At which biaxial strain in the (0001) plane does the minimum direct gap of Sc3InO6 (R3) reach 5.439 eV, within 0.040 eV? Calculations with mBJ in VASP 6.6.1 answer this. The geometry of each crystal comes from an earlier relaxation with PBE, which is a different method from the one used here. We are restricted to the settings -2, -1, 0, +1 and +2 %, since these are the only ones for which calculations can be run.

Starting at 0 %, we find 5.660 eV. Since the value is too high and a single run gives no direction, a further run follows at +2 %. It gives 5.314 eV.

A linear estimate from the last two runs places the target near +1.3 %. We take the nearest available setting, +1 %, and obtain 5.527 eV. Neither +1 % nor +2 % gives a result within the tolerance, although the target of 5.439 eV lies between them and they are neighbours among the available settings. Of the two, +1 % is closer, at 5.527 eV. Drawing a straight line between the two results, one reaches the target at about +1.4 %.